This search asks which of 16 crystals that contain tin has a volume per atom of 17.0 Å³, within 1.0 Å³. We calculate the volume per atom with PET-OMat-S in UPET, one candidate at a time. Below, we list the mean atomic mass that is already known for each candidate.

```
candidate	structure	mean atomic mass (u)
VMoSn2O8	Imm2	42.69
Al4Sn	R-3m	45.33
Fe2GeSn	P-6m2	75.76
Si6Ge5Sn	P31m	54.20
Ti2HgSn	Pmmm	103.76
HfCo2Sn	Heusler	103.77
Cd4SnSe3S2	R-3m	86.94
SnPb	P4/mmm	162.95
SnBi	rock salt	163.84
Zn3SnS4	P4/mmm	55.39
Mg4Si2GeSnN8	P1	28.55
Si3Ge5Sn2	C2	68.48
Zn2Sn2As3P	C2	77.99
RbTlSn2I6	P4/mmm	128.87
GeSn3Pb4	Cm	157.19
Sn2CO6	C222	38.38
```

The search draws on a trend from earlier results: crystals that contain tin with a higher mean atomic mass mostly have a larger volume per atom.

The search begins with Mg4Si2GeSnN8, which gives 12.0 Å³.

The result falls short of the target. We pick Si6Ge5Sn, with a higher mean atomic mass of 54.20 u, and obtain 22.9 Å³.

A linear estimate through the last two results gives a mean atomic mass of about 40.32 u for the target. Sn2CO6, at 38.38 u, comes closest among those left and yields 16.8 Å³.

The result falls within the tolerance of the target, so this crystal is the one sought, found after three runs.